Calculations with PET-OMat-S (UPET) were used to establish which biaxial strain in the (0001) plane brings the density of Al2Ga2In3As7 (R3m) to 4.89 g/cm³, with a tolerance of 0.01 g/cm³. Runs are restricted to -1, -0.5, 0, +0.5 and +1 %.

Starting at 0 %, the calculation yields 4.82 g/cm³.

Because stretching a crystal usually lowers its density, a result that is too low points to -0.5 % as the next setting. That run gives 4.85 g/cm³.

The linear estimate based on the last two runs is about -1.17 %. Running at the nearest available setting, -1 %, yields 4.89 g/cm³.

With this value inside the tolerance, the search is complete.